This search looks for the biaxial strain in the (0001) plane that brings the in-plane stress of ScGaN2 (R-3m) to 4.878 GPa within 0.500 GPa. All runs use PET-OMat-S in UPET. Runs are possible only at the following settings: -1, -0.5, +0.5 and +1 %.

The search begins at +0.5 %, which gives 2.280 GPa. So far the result is too low. It is known that more stretching needs more tensile stress. Following this, the search moves to +1 % and obtains 4.535 GPa. The target is reached at +1 %, with 4.535 GPa. In total, two runs were needed.